# Searching crystals that contain zinc for one with the wanted elastic constant C12

To find a crystal with an elastic constant C12 of 20.53 GPa (within 3.00 GPa) among 12 crystals that contain zinc, I ran MACE-MPA-0 calculations in MACE, one candidate after another.

The table below gives the volume per atom for each candidate, taken from earlier calculations.

| candidate | volume per atom (Å³) |
|---|---|
| Zn2CdO3 (P6_3mc) | 13.832 |
| Zr6ZnSb2 (P-62m) | 21.761 |
| Zn2Ga3InO8 (R-3m) | 11.413 |
| ZnCu (CsCl type) | 13.014 |
| Mg2ZnCuO4 (P4mm) | 9.825 |
| MgZn5Se6 (R3) | 24.342 |
| ZnCo2Sn (P4/mmm) | 13.480 |
| ZnSe (wurtzite) | 23.809 |
| Ca2ZnCl2O2 (I4/mmm) | 16.687 |
| SmZnSi (P4/nmm) | 19.989 |
| ZnInNiBi (P3m1) | 20.947 |
| Zn3CdTe2Se2 (P-4m2) | 28.268 |

For crystals that contain zinc, previous results suggest that where the volume per atom is larger, the elastic constant C12 is mostly lower. I let that guide the search.

I started with ZnCo2Sn, which came out at 129.91 GPa. With the result too high, I turned to Zn3CdTe2Se2, which has a larger volume per atom (28.268 Å³), and obtained 22.29 GPa. So this is the crystal in question, and the search ended after two runs.